Candidates are taken from 13 films that contain lanthanum and calculated one by one with the unnamed code at the PBEsol level, until one has a minimum direct gap within 0.10 eV of 4.28 eV. Values of the mean nearest-neighbour distance, known from earlier calculations, are:

```
candidate	crystal structure	film	mean nearest-neighbour distance (Å)
LaNiBi(110)	half-Heusler	9.4 Å	2.636
LaLuY2O6(11-20)	P3m1	3.7 Å	2.124
Ba2LaTaO6(010)	C2/m	6.0 Å	2.127
LaRhO3(001)	Pnma	5.4 Å	2.063
La2MgHfO6(11-20)	R-3	8.6 Å	2.078
LaNbO4(110)	C2/c	4.9 Å	1.916
La2SbTe3(100)	P4/nmm	8.8 Å	3.088
LaBiTe2O(110)	P4/nmm	8.5 Å	2.630
La2O3(11-20)	P-3m1	9.8 Å	2.321
KLaTiO4(100)	P4/nmm	5.7 Å	2.083
KLaTi2O6(100)	I-42m	5.5 Å	1.967
LaSO(110)	Cmce	13.4 Å	2.225
La5Bi5S2O18(001)	–	10 Å, S at the surface	2.168
```

Among films that contain lanthanum, a larger mean nearest-neighbour distance has mostly gone with a smaller minimum direct gap in earlier results, and the search uses this. The first candidate is LaBiTe2O(110). Its minimum direct gap is 0.38 eV. Since the value is below the target, LaNbO4(110) is chosen for its smaller mean nearest-neighbour distance (1.916 Å). Result: 4.24 eV. This crystal fits the search, which ends after two runs.